Goal: a density of 6.62 g/cm³ for Cd3HgTe2Se2 (Pmm2), within 0.01 g/cm³, by varying the biaxial strain in the (001) plane. All runs use Stillinger-Weber in LAMMPS. The available settings are -3, -2, -1 and 0 %. Runs at other settings are not possible.

The search starts at 0 % with a result of 6.42 g/cm³. It is known that stretching a crystal usually lowers its density. As the value so far is too low, -1 % is chosen next and yields 6.48 g/cm³. The linear estimate from the last two runs is about -3.3 %. The next run uses the nearest available setting, -3 %, and gives 6.62 g/cm³. This is within the tolerance, so the search ends.

The following table gives every run in order of execution.

```
strain (%)  density (g/cm³)
0                      6.42
-1                     6.48
-3                     6.62
```